We want the pressure that brings the minimum direct gap of GaIn3Cu4O8 (P2/m) to 0.58 eV, give or take 0.01 eV. Calculations with PBEsol, run in VASP 6.6.1, are used to find it. We can run at 0, 3, 6 and 12 GPa and at no other settings.

Starting at 0 GPa, the result is 0.44 eV.

Value too low on the first run, at the limit of the range. With only one side left to try, 3 GPa is the obvious next step. It returns 0.51 eV.

By a linear estimate the target sits at about 6.0 GPa, so the next run is at the nearest available setting, 6 GPa. Result: 0.58 eV.

This meets the target of 0.58 eV to within the tolerance, and the search ends.